# Pressure required for a chosen minimum optical phonon frequency in CoNi (P4/mmm)

Using LAMMPS at the MEAM level, we searched for the pressure giving CoNi (P4/mmm) a minimum optical phonon frequency of 256.73 cm⁻¹, within 1.00 cm⁻¹. Calculations can only be run at the following settings: 0, 5, 10 and 15 GPa.

The first run, at 0 GPa, gives 230.69 cm⁻¹.

The opening run used the end setting and fell short. Only one side of the range is left to try, so the next run uses 5 GPa, giving 239.88 cm⁻¹.

Drawing a straight line through the last two results suggests about 14.2 GPa. The nearest setting we can use is 15 GPa, giving 256.32 cm⁻¹.

Close enough to 256.73 cm⁻¹, so the search is complete.